At which strain along [1-100] under uniaxial stress does the volume per atom of ScAlInN3 (P3m1) reach 10.16 Å³? A deviation of 0.01 Å³ is allowed. The runs use LDA in GPAW 26.7.0. The settings at which a calculation may be performed are restricted to -4.5, -3, -1.5 and 0 %.

Start at 0 %. The result is 10.39 Å³. So far the result was too high. It is known that stretching a crystal usually gives it more volume. That pointed to -1.5 % as the next setting. The run gave 10.31 Å³. The last two runs give a straight line. That line hits the target at roughly -4.3 %. So the next run is at -4.5 %. It yields 10.15 Å³. The value is close enough to the target. No further runs are needed.